The aim of this numerical experiment is to find, among 13 crystals that contain bromine, one whose effective hole mass is 1.4 mₑ within 0.1 mₑ. The effective hole mass is calculated with PBE+D3 in CP2K 2026.2, one candidate at a time. The table below gives, for each candidate, the band gap obtained in earlier calculations.

\begin{tabular}{lrr}
\hline
candidate & structure & band gap (eV) \\
\hline
LiAgBrCl & P4/mmm & 1.044 \\
LiBrO3 & R3m & 3.207 \\
KBr & rock salt & 4.248 \\
BiBr3 & P-31m & 2.464 \\
LiAlBr4 & P-4m2 & 0.545 \\
SnPbBr6 & R3 & 1.356 \\
MgZnBr4 & Cmmm & 1.883 \\
BiSbSe2Br2 & P2\_1/m & 1.247 \\
Cs2BaPbBr6 & P4/mmm & 2.255 \\
CdHgBr4 & P-4m2 & 1.736 \\
Cs2AgSbBr6 & Fm-3m & 0.888 \\
Cs2GeSnBr3Cl3 & Pmmm & 0.443 \\
Cs2GeSnBr4Cl2 & Pmmm & 0.377 \\
\hline
\end{tabular}

Among crystals that contain bromine, a larger band gap has in earlier results mostly gone together with a larger effective hole mass. The search uses this to decide which candidate to try.

As the first candidate we take CdHgBr4. Its effective hole mass comes out at 0.8 mₑ.

To raise the value toward the target, a crystal with a larger band gap is chosen next: LiBrO3, at 3.207 eV, which gives 1.3 mₑ.

With this value inside the tolerance, the crystal sought has been found, and the search ends after two runs.